**A search over the biaxial strain in the (111) plane for a target density of MgZnAl4O8 (F-43m)**

The target is a density of 4.019 g/cm³ for MgZnAl4O8 (F-43m), with a tolerance of 0.010 g/cm³. The setting to be varied is the biaxial strain in the (111) plane. All runs use rigid-ion Morse in LAMMPS. Runs are possible at -2, -1, 0, +1 and +2 %, and at no other setting.

At 0 %, the starting point, the value is 4.128 g/cm³. So far the result is too high. It is known that stretching a crystal usually lowers its density. The search therefore moves to +2 %. The value there is 4.023 g/cm³. That value falls within the tolerance, and the search stops here.